**Tuning the minimum direct gap of SiGeSn2O8 (Cmmm) by biaxial strain in the (010) plane**

The target is a minimum direct gap of 1.40 eV for SiGeSn2O8 (Cmmm), with a tolerance of 0.02 eV. The setting varied is biaxial strain in the (010) plane, and each point is calculated with PBEsol in VASP. Runs are restricted to -1.5, -1, -0.5 and 0 %, with no intermediate settings possible.

At -0.5 %, the first calculation yields 1.53 eV. The result is above the target. A run at 0 % shows which way to move, giving 1.40 eV. This meets the target: at 0 % the value is 1.40 eV, after two runs.